Mean nearest-neighbour distance of SiGe3O8 (R-3) as a function of biaxial strain in the (0001) plane

The question addressed is at which biaxial strain in the (0001) plane the mean nearest-neighbour distance of SiGe3O8 (R-3) comes to 1.879 Å, within 0.003 Å. It is answered with PBEsol calculations in VASP. Only the settings -2.4, -1.2, 0, +1.2 and +2.4 % are available for runs.

A value of 1.848 Å results from the initial run at 0 %. The value obtained so far is too low. Since stretching a crystal usually moves its atoms apart, +2.4 % was run next, and 1.879 Å was obtained. This is within the tolerance, and the search ends after two runs.